**Choosing the number of layers at which ZnCl2 (R-3m) attains a required minimum direct gap**

At which number of layers does the minimum direct gap of ZnCl2 (R-3m) reach 4.26 eV, to within 0.01 eV? Calculations with rev-vdW-DF2 in VASP 6.6.1 are used to find out. A run may be requested at 1, 2, 3 and 4 layers, but not at any other setting.

A first calculation at 1 layer yields 4.44 eV. With the first setting already at the limit of the range and its result too high, every remaining candidate lies on one side. Next in line is 3 layers, with a result of 4.19 eV.

The target lies between the results at 1 layer and at 3 layers, so the next run is at 2 layers, between the two. It gives 4.26 eV. That meets the target: at 2 layers the result is 4.26 eV, found after three runs.